The task was to find the pressure that brought the volume per atom of Re (hcp) to 14.575 Å³, within 0.030 Å³. Calculations were done with PET-MAD-S 1.6 in UPET. The available runs covered 0, 2.5, 5, 7.5 and 10 GPa and no other settings.

The first run, at 0 GPa, gave 14.726 Å³. 2.5 GPa came next and gave 14.578 Å³. It was chosen because the value had been too high and pressure lowers the volume per atom. This was within the tolerance, and the search ended after two runs.